I searched for the share of Co replaced by Ni that gave Co5Cu (Cm) a bulk modulus of 174.38 GPa within 1.00 GPa, calculating each setting with EAM in LAMMPS. The calculations could only be run at 0, 20, 60, 80 and 100 %.

At 60 %, the first result was 162.59 GPa.
The value was below the target, but a single run gave no direction, so I tried 20 % as well. That gave 172.19 GPa.
The step was in the right direction but too small. Going further to 0 % gave 177.18 GPa.
The target of 174.38 GPa could not be reached with the available settings. It sat between the results for the adjacent settings 0 % and 20 %, neither of which was within the tolerance. 20 % was the closer one, at 172.19 GPa, and linear interpolation suggested about 11 %.